Searching over pressure for a target volume per atom in LaSc2AlO6 (R3)

The task is to find the pressure at which LaSc2AlO6 (R3) has a volume per atom of 11.450 Å³. A result within 0.040 Å³ counts. We use PBE in Quantum ESPRESSO. Runs are possible at 0, 3, 6, 9 and 12 GPa, and at no other setting.

Our starting point is 0 GPa. There the value is 12.260 Å³. We are too high at the moment. Recall that pressure lowers the volume per atom. This points us to 6 GPa, which gives 11.823 Å³. From a straight line through the last two results, we expect the target near 11.1 GPa. The nearest setting on offer is 12 GPa. There we get 11.454 Å³. This is close enough to the target of 11.450 Å³. We stop here.